Dependence of the lattice parameter c of Ga5InAs6 (Pm) on share of As replaced by Sn

This section determines the share of As replaced by Sn at which the lattice parameter c of Ga5InAs6 (Pm) reaches 10.0850 Å, within 0.0100 Å, using MACE-MPA-0 calculations in MACE 0.3.16. Calculations are available only at the settings 0, 4.17, 8.33 and 16.67 %.

The search begins at 16.67 %, where the result is 10.3207 Å. The value from the first run, made at the end of the available range, is too high. The search accordingly moves to the settings that remain on one side, beginning with 4.17 %, which gives 10.1321 Å.

A straight line through the last two runs reaches the target at about 1.0 %. The nearest available setting is 0 %, which gives 10.0849 Å. This satisfies the tolerance, which concludes the search.